# Search over pressure for a specified lattice parameter a of Mg (hcp)

For Mg (hcp), the pressure is sought at which the lattice parameter a equals 3.0856 Å to within 0.0040 Å. The lattice parameter a is calculated with LDA using SIESTA. The accessible settings are limited to 0, 0.5, 1 and 2 GPa, and the answer is therefore confined to these values.

The initial run at 0 GPa returned 3.1214 Å. Since the value so far is too high and pressure usually shortens the lattice parameters, the search continued with 0.5 GPa. This run gave 3.1098 Å. According to a linear estimate based on the last two runs, the target lies at about 1.54 GPa. The nearest possible setting is 2 GPa, and it gave 3.0784 Å. With the target between the values at 0.5 GPa and 2 GPa, the intermediate setting 1 GPa was tried. It gave 3.0988 Å. No available setting gives a result within the tolerance. The two settings on either side of the target of 3.0856 Å are 1 GPa and 2 GPa, and the closer of them is 2 GPa, which gave 3.0784 Å. Linear interpolation between their results indicates a setting of about 1.65 GPa.